# The Young's modulus of crystals of space group Pmn2_1 and how to select by it

Which of 10 crystals of space group Pmn2_1 has a Young's modulus of 147.2 GPa, to within 5.0 GPa? We calculate the Young's modulus for one candidate at a time, using SevenNet-0 in SevenNet 0.13.0. The table below lists, for each candidate, the volume per atom obtained in earlier calculations.

| candidate | volume per atom (Å³) |
|---|---|
| Pt2SiGe | 16.32 |
| TaIrO4 | 11.69 |
| CoAg2GeSe4 | 24.68 |
| ScInN2 | 15.36 |
| Ni2SiGe | 12.90 |
| FeAsI | 19.40 |
| Pd2SiGe | 15.70 |
| CoPtSiGe | 14.24 |
| Al2PBr | 27.13 |
| TiSiO4 | 9.32 |

Earlier results for crystals of space group Pmn2_1 show that volume per atom and Young's modulus mostly move in opposite directions, so that a larger volume per atom tends to go with a smaller value of Young's modulus. We use this to guide the choice among the candidates. Beginning with CoPtSiGe, we find 92.2 GPa. Since the result is too low, we choose TaIrO4, whose volume per atom of 11.69 Å³ is smaller. The calculation gives 146.9 GPa. We have therefore found the crystal we were looking for, after two runs in total.